### Finding the biaxial strain in the (001) plane at which HfTiO4 (I-4m2) reaches a target density

Which biaxial strain in the (001) plane gives HfTiO4 (I-4m2) a density of 6.18 g/cm³, to within 0.01 g/cm³? This is determined by calculations with PBE in VASP. Runs are possible at -0.75, 0, +0.75 and +1.5 % only.

Run 1, at 0 %: 6.21 g/cm³. Because stretching a crystal usually lowers its density, a value that is too high calls for a move toward +1.5 %. That run gives 6.14 g/cm³. From the last two runs, a linear estimate gives roughly +0.64 %. The closest setting that can be used is +0.75 %. It yields 6.18 g/cm³. This is within the tolerance, and the search ends after three runs.

All runs described above are listed below in the order in which they were made.

<table>
<tr><th>strain (%)</th><th>density (g/cm³)</th></tr>
<tr><td>0</td><td>6.21</td></tr>
<tr><td>1.5</td><td>6.14</td></tr>
<tr><td>0.75</td><td>6.18</td></tr>
</table>